### As2Te3 (single layer): film height against biaxial strain in its plane

The question is what biaxial strain in its plane brings the film height of As2Te3 (single layer) to 6.078 Å, give or take 0.009 Å. It is settled by PBEsol calculations in GPAW 26.7.0. The choice is restricted to -0.8, 0, +0.8 and +1.6 %.

Starting at 0 %, the value comes out at 6.018 Å. That is too low, and one run does not show which way to go. A second run at +1.6 % gives 5.894 Å. The last two runs, joined by a straight line, point to about −0.77 %. The run is made at −0.8 %, the nearest setting, and gives 6.082 Å. This is close enough: 6.082 Å at −0.8 %. Three runs were needed.